Using rev-vdW-DF2 in VASP, I calculated the maximum gap near the Fermi level for one candidate at a time, to find which of 8 hafnium-doped crystals reaches 2.49 eV within 0.08 eV. From earlier calculations, the change in volume per atom of every candidate is already known. The values are as follows.

```
candidate	crystal structure	defect	change in volume (%)
SnSe2	CdI2 type	Hf-doped, −1% biaxial strain in the (0001) plane, cell of 27 atoms	0.2
TiS3	P2_1/m	Hf-doped, cell of 32 atoms	1.4
Bi2SeO5	Aem2	Hf-doped, cell of 32 atoms	-3.3
BiSbTe2Se	R3m	Hf-doped, cell of 35 atoms	0.1
Bi2BrClO2	P4mm	Hf-doped, cell of 24 atoms	-0.6
ScGe2SbTe5	P3m1	Hf-doped, cell of 36 atoms	0.0
Sc2Ge2Te5	P-3m1	Hf-doped, cell of 36 atoms	-0.5
BiSI	Pnma	Hf-doped, cell of 24 atoms	1.2
```

For hafnium-doped crystals, earlier results indicate that the maximum gap near the Fermi level is mostly smaller where the change in volume per atom is larger. The choice of candidates followed this.

1. The first candidate was Hf-doped TiS3, for which the maximum gap near the Fermi level came out as 0.34 eV.
2. This value is too low. A smaller change in volume per atom was called for, so I chose Hf-doped Bi2BrClO2, at -0.6 %, which gave 2.51 eV.

This crystal is therefore the one sought, found after two runs.